**Which share of Sb replaced by P gives Al4SbAs3 (Pmm2) the density we want**

Here's the question. At what share of Sb replaced by P does the density of Al4SbAs3 (Pmm2) reach 3.75 g/cm³, within 0.02 g/cm³? We answer it with PBE calculations in VASP. Runs are possible at 0, 33.3, 66.7 and 100 %. That's the full list.

We start at 100 %. That gives 3.31 g/cm³. The first run used the extreme setting. Its value came out too low. That leaves one direction. We try 33.3 % and get 3.62 g/cm³. The straight line through the last two results reaches the target near 5 %. So next is 0 %, the closest we have. That gives 3.76 g/cm³. That is inside the tolerance. We end the search after three runs.